### The pressure at which Cs2LiInI6 (P4/mmm) attains a specified volume per atom

The aim is to find the pressure at which Cs2LiInI6 (P4/mmm) attains a volume per atom of 39.70 Å³ (tolerance 0.20 Å³). Calculations with PBEsol in GPAW 26.7.0 are used to answer this. The runs were restricted to 0, 0.5, 1 and 2 GPa, and no other settings can be evaluated.

The search begins at 0 GPa, which gives 41.02 Å³.

At this stage the result is too high. It is known that pressure lowers the volume per atom. The search therefore moves to 1 GPa, where the value is 38.70 Å³.

From the last two runs, a linear estimate puts the target at approximately 0.57 GPa. The nearest setting that can be used is 0.5 GPa, which gives 39.74 Å³.

With this result inside the tolerance, the search stops.